Identification of a crystal with a given formation energy among crystals of space group Imm2 that contain nitrogen

The search concerned 9 crystals of space group Imm2 that contain nitrogen. A formation energy of −1.703 eV/atom, with a tolerance of 0.040 eV/atom, was to be found, and the candidates were calculated one at a time at the PBEsol level with Quantum ESPRESSO.

For each candidate, the volume per atom was determined in earlier calculations. These values are listed in the following table.

| candidate | volume per atom (Å³) |
|---|---|
| GaIn4Sb3N2 | 23.899 |
| SrSi6N8 | 11.770 |
| BaSi6N8 | 12.003 |
| HfTiNbN3 | 10.455 |
| V4Fe4N | 10.715 |
| Ti3MoCN | 12.522 |
| Al2GaIn2N5 | 12.444 |
| TaNb5N6 | 10.639 |
| CaSi6N8 | 11.758 |

Among crystals of space group Imm2 that contain nitrogen, a larger volume per atom has mostly been found together with a higher formation energy in earlier results. The choice of the next candidate is guided by this.

V4Fe4N was calculated first, yielding a formation energy of −0.248 eV/atom. The value exceeds the target. Accordingly, HfTiNbN3, whose volume per atom is smaller at 10.455 Å³, was calculated next and yielded −1.710 eV/atom. The target of −1.703 eV/atom is thus met within the tolerance, and the search is concluded after two runs.